Among 8 crystals of space group I-4m2 that contain tellurium, one with a Grüneisen parameter of 0.627 is sought, within 0.020. The candidates are calculated one by one with PET-OMAD-S in UPET 0.3.1. The following values of the shear modulus were calculated earlier. There is one per candidate.

```json
[
  {"candidate": "MgCd2Te3", "shear modulus (GPa)": 12},
  {"candidate": "BeCd2Te2S", "shear modulus (GPa)": 21},
  {"candidate": "Cd3Te2S", "shear modulus (GPa)": 14},
  {"candidate": "Mg2ZnTe3", "shear modulus (GPa)": 14},
  {"candidate": "MgCd2Te2S", "shear modulus (GPa)": 13},
  {"candidate": "Zn3Te2S", "shear modulus (GPa)": 27},
  {"candidate": "MgZn2Te3", "shear modulus (GPa)": 18},
  {"candidate": "ZnCd2Te3", "shear modulus (GPa)": 17}
]
```

Candidates are chosen with one trend in mind. In earlier results for crystals of space group I-4m2 that contain tellurium, those with a higher shear modulus mostly show a larger Grüneisen parameter.

1. The search starts with BeCd2Te2S. The result is 0.745.
2. The value is too high. The next crystal, MgZn2Te3, has a lower shear modulus of 18 GPa. The result is 0.908.
3. This goes against the rule of thumb. MgZn2Te3 moved the result away from the target. Factors other than the shear modulus play a part. We're over the target, so the next candidate should have a lower shear modulus. MgCd2Te3 has 12 GPa, and it comes out at 0.628.

This crystal reaches 0.627 within the tolerance. The search stops here.